Here the goal is a formation energy of -1.44 eV/atom, to within 0.08 eV/atom, among 8 crystals that contain magnesium. I did the calculations one by one with r2SCAN+rVV10 in VASP 6.6.1.

For each candidate, the mean nearest-neighbour distance is known from earlier calculations and is shown below.

| candidate | mean nearest-neighbour distance (Å) |
|---|---|
| Mg2CdCl6 (P-31m) | 2.5185 |
| MgSn5Se6 (P4mm) | 2.7793 |
| MgPbS2 (P-6m2) | 2.5271 |
| MgPSe3 (R-3) | 2.3028 |
| MgSnTeSe (P-6m2) | 2.7243 |
| YMgNO (P4/mmm) | 2.2542 |
| MgGeAs2 (I-42d) | 2.4768 |
| Mg3GeO4 (Cm) | 1.9916 |

Among crystals that contain magnesium, a larger mean nearest-neighbour distance has mostly gone with a higher formation energy in earlier results. I relied on that when picking candidates. I began with Mg2CdCl6. Its formation energy comes out at -1.93 eV/atom. That is too low. The next candidate has a larger mean nearest-neighbour distance. It is MgSnTeSe, at 2.7243 Å, and it gives -0.46 eV/atom. A straight line through the last two results puts the target at a mean nearest-neighbour distance of about 2.5871 Å. Of the candidates left, MgPbS2 comes nearest with 2.5271 Å, and it gives -0.89 eV/atom. Going through my results again, the search rule says the crystal I want should have a mean nearest-neighbour distance somewhere from 2.5185 Å to 2.5271 Å. I checked the candidates I haven't run yet, and none of them lands there. The closest value I have is -1.93 eV/atom, for Mg2CdCl6, so I'll leave the search at that.